This record follows a search through 9 lanthanum-doped crystals that contain oxygen for a change in volume per atom of 4.9 %, within 0.2 %. Each candidate is calculated in turn with SevenNet-0, using SevenNet. We already have the distance to the site's neighbours of every candidate from earlier calculations. These values are:

```
candidate  crystal structure                                                             defect  mean distance to neighbours (Å)
ZnCdO2                  P3m1                                         La-doped, cell of 36 atoms                           2.2808
HfSnO4                Pmn2_1                                         La-doped, cell of 24 atoms                           2.3517
MgZn2O3                 Pmm2                                         La-doped, cell of 48 atoms                           2.2848
Sr3Ti2O7              I4/mmm                                         La-doped, cell of 48 atoms                           2.7401
Ba2YCu3O8             P4/mmm                                         La-doped, cell of 28 atoms                           2.6268
Mg2ZnCdO4                 Cm                                         La-doped, cell of 32 atoms                           2.2889
ZrHf2TiO8              P-42m                                         La-doped, cell of 48 atoms                           2.4416
SrTiO3                P4/mmm  La-doped, +1% biaxial strain in the (001) plane, cell of 30 atoms                           2.7589
YCrO4                 I4_1/a                                         La-doped, cell of 24 atoms                           2.4960
```

We rely on a trend seen in earlier results for lanthanum-doped crystals that contain oxygen. Those with a larger distance to the site's neighbours mostly have a smaller change in volume per atom.

1. First we calculate La-doped SrTiO3, which gives -0.2 %.
2. Since the value falls short of the target, La-doped HfSnO4 was taken next because of its smaller distance to the site's neighbours of 2.3517 Å. The result is 5.5 %.
3. A linear estimate from the last two results points to a distance to the site's neighbours of about 2.3946 Å. The closest candidate left is La-doped ZrHf2TiO8, at 2.4416 Å. It gives 3.1 %.

No candidate was found. Going by the results collected and the rule used to choose candidates, a crystal that meets the target would have a distance to the site's neighbours between 2.3517 Å and 2.4416 Å. None of the candidates still untried falls there. The best result, 5.5 %, belongs to La-doped HfSnO4.